This section searches 12 crystals of space group R-3c for one with a band gap of 1.0 eV to within 0.2 eV, calculating the band gap of each candidate in turn with rSCAN in VASP 6.6.1. The crystal structures were relaxed beforehand with PBEsol.

Known mean atomic mass of the candidates:

<table>
<tr><th>candidate</th><th>mean atomic mass (u)</th></tr>
<tr><td>NaNO3</td><td>17</td></tr>
<tr><td>KBe2BO3F2</td><td>17</td></tr>
<tr><td>Lu2S3</td><td>89</td></tr>
<tr><td>LiBiO3</td><td>53</td></tr>
<tr><td>Ga2O3</td><td>37</td></tr>
<tr><td>LaGaO3</td><td>51</td></tr>
<tr><td>Bi2O3</td><td>93</td></tr>
<tr><td>Al2O3</td><td>20</td></tr>
<tr><td>V2O3</td><td>30</td></tr>
<tr><td>CaCO3</td><td>20</td></tr>
<tr><td>In2S3</td><td>65</td></tr>
<tr><td>Y2O3</td><td>45</td></tr>
</table>

For crystals of space group R-3c, earlier results indicate that the band gap is mostly smaller when the mean atomic mass is higher. This is used to select candidates.

Run 1: CaCO3, band gap 5.7 eV. Above target, so the next choice is In2S3, with a higher mean atomic mass of 65 u. It yields 1.1 eV. With a deviation from 1.0 eV inside the tolerance, this crystal is the one sought.